## Searching crystals that contain osmium for a wanted density

This section looks for a crystal among 13 crystals that contain osmium whose density is 10.990 g/cm³, give or take 0.400 g/cm³. Candidates are calculated one by one with r2SCAN in the unnamed plane-wave code. For guidance, the table below gives the known mean atomic mass of every candidate.

```
candidate	mean atomic mass (u)
CsTlOs4O12 (I-4m2)	72
Al2Os (Pnma)	81
Ru3OsB8 (Amm2)	48
Al2Os (I4/mmm)	81
OsPb (P2_13)	199
HfOs2 (P6_3/mmc)	186
Ca2LiOsO6 (Fm-3m)	37
OsAs2 (Pnnm)	113
Al4FeOs (Pmc2_1)	59
LiOsPb2O6 (Fm-3m)	71
ScOs2 (P6_3/mmc)	142
CsKOs4O12 (I-4m2)	62
YOs2Si2 (I4/mmm)	105
```

Looking at earlier results for crystals that contain osmium, a higher mean atomic mass usually comes with a higher density. The search makes use of this.

Our first calculation, for OsPb, yields 17.289 g/cm³. That is too high, so we turn to a crystal with a lower mean atomic mass: OsAs2, whose mean atomic mass is 113 u. It gives 11.037 g/cm³. That settles it: this is the crystal the search set out to find.